We want the biaxial strain in the (001) plane at which Al3SbAs2 (I-4m2) has an in-plane stress of -2.2 GPa, to within 0.2 GPa. To find it we run LDA in CP2K at several settings. Only -2, -1, +1 and +2 % are available as settings for a run.

Our first setting is -1 %. It gives -1.1 GPa.

The value so far is too high. Since more stretching needs more tensile stress, the next setting to try is -2 %, which gives -2.2 GPa.

The result lies within the tolerance, and we stop the search at this point.